Using GPAW with PBE, we search for the biaxial strain in the (010) plane that brings the volume per atom of SiGe4SnN8 (C2/m) to 10.839 Å³ within 0.040 Å³. The accessible settings are restricted to -1.2, 0, +1.2 and +2.4 %.

A first calculation at 0 % yields 10.522 Å³.

Because stretching a crystal usually gives it more volume, a value that is too low points to +2.4 %. It gives 10.931 Å³.

The target falls between 0 % and +2.4 %. The intermediate setting +1.2 % gives 10.722 Å³.

The search ends without a match. The target of 10.839 Å³ falls between the results for +1.2 % and +2.4 %, adjacent settings, yet neither is within tolerance. The nearest is +2.4 % (10.931 Å³). Interpolating linearly, the target would be reached at about +1.9 %.